How biaxial strain in the (001) plane controls the minimum direct gap of Si5GeN8 (Pm)

At what biaxial strain in the (001) plane does the minimum direct gap of Si5GeN8 (Pm) reach 5.90 eV, within 0.01 eV? Calculations with HSE06@PBE in GPAW answer this. Each crystal structure was first relaxed with r2SCAN, then used in these calculations. The choice of settings is fixed. Calculations can be done at -2, -1, 0, +1 and +2 %, and at no other values.

At +1 %, the first run gives 5.70 eV. The result is too low. One run says nothing about direction. So 0 % is tried. The result is 5.83 eV. Draw a straight line through the last two results. It hits the target at about −0.5 %. We run the nearest setting, −1 %, and get 5.90 eV. The result matches 5.90 eV within the tolerance. We stop here.